This exercise looks for a formation energy of -0.68 eV/atom, within 0.09 eV/atom, among 10 crystals of space group Pm. Candidates are run one after the other with TPSS in VASP 6.6.1.

The table below lists the mean nearest-neighbour distance of each candidate from earlier calculations.

<table>
<tr><th>candidate</th><th>mean nearest-neighbour distance (Å)</th></tr>
<tr><td>Al2In2SbAs3</td><td>2.54</td></tr>
<tr><td>ZrHfSiGe</td><td>2.61</td></tr>
<tr><td>Sb2As2Te5Se</td><td>2.81</td></tr>
<tr><td>NiPd3Si2Ge2</td><td>2.42</td></tr>
<tr><td>MgZnCd8Se10</td><td>2.63</td></tr>
<tr><td>TiSn2Pb3O9</td><td>2.07</td></tr>
<tr><td>Bi2Sb2Te5Se</td><td>3.02</td></tr>
<tr><td>Zr2TiPb3O9</td><td>2.07</td></tr>
<tr><td>Hf2TiPb3O9</td><td>2.07</td></tr>
<tr><td>Al4As3P</td><td>2.43</td></tr>
</table>

The search is guided by earlier results for crystals of space group Pm: where the mean nearest-neighbour distance is larger, the formation energy is mostly higher too.

For Bi2Sb2Te5Se, the first candidate, the calculation gives -0.21 eV/atom.

The result exceeds the target. We pick a crystal with a smaller mean nearest-neighbour distance, Sb2As2Te5Se at 2.81 Å, and obtain -0.06 eV/atom.

The result for Sb2As2Te5Se moved away from the target, against the rule of thumb. The mean nearest-neighbour distance is therefore not all that counts, and the search goes on. Since the value is above the target, the next choice is ZrHfSiGe, whose mean nearest-neighbour distance is smaller at 2.61 Å. The result is -0.87 eV/atom.

A straight line through the last two results puts the target at a mean nearest-neighbour distance of about 2.66 Å. Of those left, MgZnCd8Se10 comes nearest (2.63 Å), and it gives -0.67 eV/atom.

The calculation for MgZnCd8Se10 gives -0.67 eV/atom, which meets the target. In total the search needed four runs.